At which biaxial strain in its plane does the maximum zone-centre phonon frequency without LO shift of InS (single layer) come to 271 cm⁻¹, within 1 cm⁻¹? Calculations with PET-OMat-S in UPET 0.3.1 are used to answer this. Calculations are available only at the following settings: -1.5, -0.75, 0, +0.75 and +1.5 %.

The first setting tried is -1.5 %, and the value there is 284 cm⁻¹.

With the first value too high at an end of the available range, all remaining settings lie on one side of it. Next comes -0.75 %, at which the result is 279 cm⁻¹.

A linear estimate based on the last two runs gives about +0.45 %. Taking the nearest available setting, +0.75 %, the result is 271 cm⁻¹.

This value is acceptable, being within the tolerance, and the search concludes with three runs in all.

The following table gives each of these runs in turn, in the order in which they were carried out.

```
strain (%)  max. phonon at Γ, no LO shift (cm⁻¹)
-1.5                                         284
-0.75                                        279
0.75                                         271
```